A search was made for the biaxial strain in the (001) plane at which the mean nearest-neighbour distance of Nb (bcc) equals 2.845 Å to within 0.003 Å, using EAM as implemented in LAMMPS. Calculations are available only at -3, -1.5, 0, +1.5 and +3 %, so the search is confined to these settings.

Starting at 0 %, the calculation gives 2.865 Å. Because stretching a crystal usually moves its atoms apart, a result that is too high points to the side of the range where -3 % lies, and the run at that setting gave 2.845 Å. This lies within the tolerance, and the search ended there.